Target in-plane stress of VInSe4 (Pmn2_1) and the corresponding biaxial strain in the (001) plane

The question is at which biaxial strain in the (001) plane the in-plane stress of VInSe4 (Pmn2_1) comes to 0.9 GPa, within 0.2 GPa. It was answered by calculations with PBE+D3(BJ) using GPAW. Calculations can be performed only at the following settings: -1.6, -0.8, +0.8 and +1.6 %.

Initially, a value of -0.8 GPa was obtained at -0.8 %. Because more stretching needs more tensile stress, a value that is too low indicates on which side the next setting should lie. Accordingly, +0.8 % was tried, with a result of 0.8 GPa. As this falls within the tolerance, no further settings were examined.